Searching single layers that contain bismuth for a given in-plane Young's modulus

Among 11 single layers that contain bismuth, we seek an in-plane Young's modulus of 29.7 N/m, allowing a deviation of 2.0 N/m. Calculations with LDA in CP2K proceed one candidate at a time.

The table below lists the mean nearest-neighbour distance for every candidate, taken from earlier calculations.

| candidate | mean nearest-neighbour distance (Å) |
|---|---|
| GeBi2Te3Se | 2.955 |
| BiTeCl | 2.933 |
| InBiTe2Se | 2.869 |
| Ge2Bi2S5 | 2.679 |
| BiSbTe3 | 3.031 |
| BiPTe2Se | 2.835 |
| Bi2Se3 | 2.872 |
| Bi | 2.969 |
| Bi2Te3 | 3.068 |
| Bi2Te2Se | 3.022 |
| BiBrO | 2.598 |

The choice of the next candidate follows a trend seen in earlier results for single layers that contain bismuth: a larger mean nearest-neighbour distance mostly comes with a lower in-plane Young's modulus.

A first calculation, for BiBrO, returns 91.0 N/m. Since the result exceeds the target, the next candidate has a larger mean nearest-neighbour distance. We take InBiTe2Se (2.869 Å) and find 41.0 N/m. From a linear estimate through the last two points, the target requires a mean nearest-neighbour distance near 2.930 Å. The nearest remaining candidate is BiTeCl, at 2.933 Å, which gives 31.4 N/m. Here the result agrees with the target of 29.7 N/m, which identifies this crystal as the one sought.